Using PBE in CP2K, we search for the biaxial strain in the (001) plane that gives FePt3 (Cmmm) a Fermi velocity of 3.85 ×10⁵ m/s, within 0.01 ×10⁵ m/s. The geometries were not relaxed in this step, but earlier with PBEsol. Only the settings 0, +1.5, +3 and +4.5 % were available for the calculations.

Starting with 0 %, we get 3.92 ×10⁵ m/s. Because the starting setting was already at the edge of the range, a result that is too high leaves the search with only one direction to move in. Trying +3 % next gives 3.84 ×10⁵ m/s. That is close enough to the target of 3.85 ×10⁵ m/s, and the search stops after two runs. To hit 3.85 ×10⁵ m/s exactly, interpolation between the runs suggests about +2.62 %.